Task: which of 9 crystals of space group I4/mmm that contain vanadium has a density of states near the Fermi level of 1.55 states/eV per atom, within 0.04 states/eV per atom? We calculate the density of states near the Fermi level with LDA in FLEUR, one candidate at a time. The crystal structures were relaxed beforehand with another method, PBEsol.

The mean atomic mass of each candidate is already known. It is listed below.

| candidate | mean atomic mass (u) |
|---|---|
| VAl3 | 32.97 |
| VNi3 | 56.76 |
| VCo3 | 56.94 |
| Hf2Nb2VN5 | 66.38 |
| CsV2P2 | 59.35 |
| VSi2 | 35.70 |
| Nb7V | 87.66 |
| Ti2VC3 | 30.45 |
| Hf2Ti2VN5 | 57.37 |

For crystals of space group I4/mmm that contain vanadium, earlier results show that a higher mean atomic mass mostly goes with a higher density of states near the Fermi level. We use this to pick the next candidate.

We start with Ti2VC3. Its density of states near the Fermi level comes out as 0.36 states/eV per atom. The result is too low, so we go to a higher mean atomic mass. The next candidate is Hf2Nb2VN5 (mean atomic mass 66.38 u). We get 0.50 states/eV per atom. The result is too low. Next comes a crystal with a higher mean atomic mass. We take Nb7V (87.66 u) and get 1.55 states/eV per atom. This value is close enough to 1.55 states/eV per atom. We have found our crystal.